Tuning the lattice parameter b of FeCo9 (Amm2) by pressure

Aim: to find the pressure at which the lattice parameter b of FeCo9 (Amm2) reaches 2.498 Å, within 0.001 Å. Method: EAM calculations in LAMMPS 22 Jul 2025. Calculations can be carried out at the following settings only: 0, 1.5, 3 and 6 GPa.

First setting: 0 GPa. Result: 2.512 Å. The current result is too high. It is known that pressure usually shortens the lattice parameters, so the search moves to 3 GPa, where the value is 2.498 Å. This is within the tolerance, and the search ends.